Screening crystals of space group I4/mcm for a target maximum lasting d-shell moment

We are given 13 crystals of space group I4/mcm and wish to find one whose maximum lasting d-shell moment lies within 0.03 μB of 0.16 μB. The maximum lasting d-shell moment is computed for a single candidate at a time, with PBEsol+DMFT in w2dynamics 1.1.5 on the bands of Quantum ESPRESSO 7.5. The crystal structures had been relaxed beforehand with r2SCAN. The DMFT results are for the paramagnetic state at 600 K. From earlier calculations, the maximum instantaneous d-shell moment of each candidate is already known, as listed below.

| candidate | max. instantaneous moment of a d shell (μB) |
|---|---|
| CoPb2 | 1.5 |
| FeSn2 | 2.2 |
| Mn2B | 2.0 |
| Hf2Co | 1.4 |
| Al5Ru | 1.4 |
| CoSn2 | 1.4 |
| Cr2C | 1.9 |
| Al5Co | 1.3 |
| Co2B | 1.5 |
| VCdO3 | 1.6 |
| CoGe2 | 1.4 |
| Mn2Al | 2.1 |
| Pd2B | 0.8 |

Among crystals of space group I4/mcm, a larger maximum instantaneous d-shell moment has mostly gone with a larger maximum lasting d-shell moment in earlier results, and this guides which candidate to try.

We begin with Pd2B, and its maximum lasting d-shell moment is found to be 0.01 μB. The target has not been reached, and so the next choice is Hf2Co, with a larger maximum instantaneous d-shell moment (1.4 μB). This gives 0.14 μB. This is the crystal we were looking for, so the search ends here.